## Bulk modulus across crystals of space group Pm-3 and choice of a crystal with the wanted value

Here the question is which of 10 crystals of space group Pm-3 reaches a bulk modulus of 180.5 GPa within 4.0 GPa, answered by calculating one candidate at a time with PBEsol in the unnamed plane-wave code. For reference, the table below lists the formation energy of all candidates, taken from earlier calculations.

| candidate | formation energy (eV/atom) |
|---|---|
| V6CoRh | -0.272 |
| AgPtMo6 | 0.112 |
| TaW7 | 0.104 |
| RhIrW6 | 0.011 |
| IrW7 | 0.014 |
| RhIrMo6 | -0.056 |
| Ta6RhIr | -0.402 |
| IrMo7 | -0.025 |
| PtIrMo6 | -0.103 |
| Nb6BiSb | -0.188 |

The choice of candidates was guided by earlier results for crystals of space group Pm-3, in which those with a higher formation energy mostly show a higher bulk modulus. For AgPtMo6, the first candidate, the result is 266.9 GPa. Too high. A crystal with a lower formation energy is chosen, Nb6BiSb (-0.188 eV/atom), and gives 180.3 GPa. This matches 180.5 GPa within the tolerance, and the search ends with this crystal.